The task: among 10 crystals of space group Cm, find one with a minimum direct gap of 4.95 eV, within 0.10 eV. Each candidate is calculated in turn with HSE06+D3(BJ) in the unnamed code. The structures were relaxed beforehand with PBE, a different method.

We already have the mean atomic mass for all candidates:

```
candidate,mean atomic mass (u)
Y2TaPO8,43.14
TaBi2PO8,63.16
LaTa2AlS8,65.36
LaYTa2S8,70.52
ZrHfSiGeO8,41.54
TiSiC2,24.99
HfSiGeSnO8,43.83
LaScTa2S8,66.85
Lu2TaPO8,57.49
LaLuTa2S8,77.69
```

We can use a trend here. Earlier results for crystals of space group Cm show that the minimum direct gap is mostly smaller where the mean atomic mass is higher. This points to the next candidate.

The search begins with TaBi2PO8. It gives 4.37 eV. That is too low. So a crystal with a lower mean atomic mass comes next: Lu2TaPO8, whose mean atomic mass is 57.49 u. It gives 4.97 eV. The search ends with Lu2TaPO8. Its value of 4.97 eV lies within the tolerance. Total: two runs.